At what share of Se replaced by Te does the lattice parameter a of BeSe (zinc blende) come to 5.48 Å, within 0.02 Å? The runs below, done with GFN1-xTB in tblite, answer this. I should say that runs are possible at 0, 16.7, 50, 83.3 and 100 % and at nothing in between.

I started at 100 %, which gave 5.55 Å. The first run was at one end of the available settings, and its result came out too high. That leaves only the settings on one side, so the next run used 83.3 %, which gives 5.49 Å. This result is close enough to 5.48 Å, so no further runs are needed. The search took two runs in total.